Selecting from crystals of two elements by longitudinal speed of sound

To find a crystal among 12 crystals of two elements with a longitudinal speed of sound of 6.115 km/s, within 0.200 km/s, the candidates were calculated one by one with PBEsol, using VASP 6.6.1. The table below lists the volume per atom of the candidates, as obtained in earlier calculations.

| candidate | structure | volume per atom (Å³) |
|---|---|---|
| AlRh | NiAs type | 13.8 |
| NbZn | P4/mmm | 15.5 |
| TaC | zinc blende | 13.8 |
| MoO3 | ReO3 type | 13.6 |
| Si5C | P3m1 | 16.6 |
| TeO3 | R-3c | 11.7 |
| MgTe | R3m | 33.4 |
| SnF2 | fluorite | 16.2 |
| Rh2P | antifluorite | 13.7 |
| RbBr | rock salt | 40.1 |
| LaSb | rock salt | 33.5 |
| CuIr | Pmmn | 13.0 |

Earlier results for crystals of two elements showed that those with a larger volume per atom mostly had a lower longitudinal speed of sound, and this guided the choice of candidates.

The calculation for CuIr, the first candidate, gave 4.762 km/s.

Since the result was too low, the next candidate was chosen with a smaller volume per atom. This was TeO3 (11.7 Å³), which gave 6.106 km/s.

With this result the crystal being looked for had been found, after two runs.